## Screening crystals of three elements by band gap

Which of 12 crystals of three elements has a band gap of 1.99 eV, within 0.10 eV? This is found by calculations with LDA in FLEUR, one candidate at a time. For the structures, an earlier relaxation with PBE was used.

The mean atomic mass of each candidate is available beforehand. It is shown here.

```json
[
  {"candidate": "ZrTiO4", "structure": "Cmmm", "mean atomic mass (u)": 34},
  {"candidate": "Ti2NCl", "structure": "P-6m2", "mean atomic mass (u)": 36},
  {"candidate": "MgZnSe2", "structure": "P4/mmm", "mean atomic mass (u)": 62},
  {"candidate": "Ti2MnOs", "structure": "Heusler", "mean atomic mass (u)": 85},
  {"candidate": "AlInP2", "structure": "P-4m2", "mean atomic mass (u)": 51},
  {"candidate": "CaZrO3", "structure": "cubic perovskite", "mean atomic mass (u)": 36},
  {"candidate": "Nb4WSi", "structure": "P4/mcc", "mean atomic mass (u)": 97},
  {"candidate": "BaMg2Bi2", "structure": "P-3m1", "mean atomic mass (u)": 121},
  {"candidate": "ScAlO3", "structure": "R32", "mean atomic mass (u)": 24},
  {"candidate": "ScInN2", "structure": "C2/m", "mean atomic mass (u)": 47},
  {"candidate": "InCdAg2", "structure": "Pmm2", "mean atomic mass (u)": 111},
  {"candidate": "Mg2In2O5", "structure": "P6_3/mmc", "mean atomic mass (u)": 40}
]
```

Among crystals of three elements, a higher mean atomic mass has mostly been found together with a smaller band gap. The choice of candidates is guided by this.

First, ScInN2 is calculated. The result is 1.08 eV. Too low a value is found. Next comes ScAlO3, whose mean atomic mass is lower, at 24 u. The result is 4.24 eV. A straight line through the last two results puts the target at a mean atomic mass of about 40 u. Of the crystals left, Mg2In2O5 comes nearest, with 40 u. It gives 1.32 eV. The result is too low. A lower mean atomic mass is therefore sought. ZrTiO4 is chosen (34 u), and it gives 2.00 eV. This crystal meets the requirement. The search is finished after four runs.